Which of 15 crystals of three elements has a density of 7.415 g/cm³, within 0.200 g/cm³? I calculate the density with AM05+U in VASP, one candidate at a time. The mean atomic mass of each candidate is already known and is listed below.

```
candidate                  mean atomic mass (u)
Y3InN (Pm-3m)                              79.1
ScNiSb (half-Heusler)                      75.1
WMoO6 (P4/mmm)                             47.0
ZrTiO4 (Cmmm)                              33.8
MgZnO2 (P4/mmm)                            30.4
MgMnS2 (P-4m2)                             35.8
MgMnSe2 (P-4m2)                            59.3
Hf3TiO8 (Cmmm)                             59.3
BeHgF3 (cubic perovskite)                  53.3
YNiSb (half-Heusler)                       89.8
Mg2ZnO3 (P-3m1)                            27.0
GdYN2 (P-6m2)                              68.5
Sr3PbO4 (Pm-3m)                            66.8
ZnGeO3 (Amm2)                              37.2
BaSr3O4 (Pm-3m)                            58.0
```

I chose candidates with this in mind: among crystals of three elements, earlier results show that the density is mostly higher where the mean atomic mass is higher. The first candidate is MgMnSe2, with a density of 3.747 g/cm³. To bring the value up, I pick YNiSb, with a higher mean atomic mass (89.8 u), and get 7.428 g/cm³. This is the crystal I was looking for.